Calculations with PBE in VASP 6.6.1 were used to find the biaxial strain in the (0001) plane at which Zn3HgS4 (P3m1) attains an in-plane stress of 0.86 GPa, within 0.20 GPa. The settings available for the runs are limited to -1.5, -0.75, +0.75 and +1.5 %.

The calculation at -1.5 %, the first of the series, gave -1.81 GPa. The result up to this point was too low. This, together with the fact that more stretching needs more tensile stress, led to +0.75 % being calculated next, and 0.87 GPa was obtained. The value agrees with the target of 0.86 GPa within the tolerance, and the search was therefore stopped after two runs. Interpolation between the runs places exactly 0.86 GPa at about +0.742 %.